Which of these 15 crystals of space group Immm has a shear modulus of 89 GPa, give or take 5 GPa? One candidate at a time, PBEsol calculations in VASP answer that.

The table below lists the volume per atom of each candidate, as known from earlier calculations.

| candidate | volume per atom (Å³) |
|---|---|
| Sr2MnO3 | 14.34 |
| Ga2InN3 | 10.53 |
| Hf3SiO8 | 11.17 |
| Zr2Hf3N5 | 11.52 |
| Ba5Se4S | 34.43 |
| Hf2AlSi2 | 16.41 |
| Si3SnO8 | 8.96 |
| Cs3HF2 | 27.50 |
| YGa2N3 | 11.20 |
| Pb3SeS2 | 26.61 |
| Hf3SnO8 | 12.33 |
| Y2AlN3 | 12.53 |
| Sc2TeS2 | 24.18 |
| Pt2W | 14.97 |
| Hf3GeO8 | 11.62 |

To pick the next candidate, it helps that earlier results for crystals of space group Immm show the shear modulus mostly falling as the volume per atom rises: a larger volume per atom tends to mean a lower shear modulus.

The first candidate is Ga2InN3, and its shear modulus comes out as 120 GPa. With the last result too high, Pt2W follows (volume per atom 14.97 Å³, which is larger), and it gives 158 GPa. Against expectation, Pt2W lands further from the target, which shows that volume per atom isn't the only factor. With the last result too high, Sc2TeS2 follows (volume per atom 24.18 Å³, which is larger), and it gives 32 GPa. The value falls short, so the choice falls on Hf2AlSi2, which has a smaller volume per atom of 16.41 Å³. It gives 87 GPa. With that, the search is over, since this crystal meets the target within tolerance.